Biaxial strain in the (10-10) plane required for a target mean nearest-neighbour distance in Ge (P6_3/mmc)

We want to find the biaxial strain in the (10-10) plane that brings the mean nearest-neighbour distance of Ge (P6_3/mmc) to 2.4591 Å, within 0.0007 Å. The mean nearest-neighbour distance is calculated with Tersoff, using LAMMPS 22 Jul 2025. Only the settings 0, +1.2, +2.4 and +3.6 % can be used for the calculations.

At 0 %, the first calculation gives 2.4494 Å. So far the result is too low. It is known that stretching a crystal usually moves its atoms apart, and this points to +1.2 % as the next setting. That run gives 2.4540 Å.

A linear estimate from the last two runs puts the target at about +2.5 %. We run the nearest available setting, +2.4 %, and get 2.4587 Å. This is within the tolerance, so the search ends here after three runs.